At what share of Sr replaced by Na does the maximum gap near the Fermi level of SrInAs (P3m1) come to 0.21 eV, within 0.01 eV? Calculations with PBEsol in GPAW 26.7.0 answer this. The runs are restricted to 0, 11.11, 16.67 and 25 %.

At 16.67 % the result is 0.25 eV. As the value is too high and the trend unknown, a second run at 0 % yields 0.37 eV. A linear estimate places the target at about 22.2 %. The run at the nearest setting, 25 %, yields 0.21 eV. The result matches the target of 0.21 eV within the tolerance, so the search ends after three runs.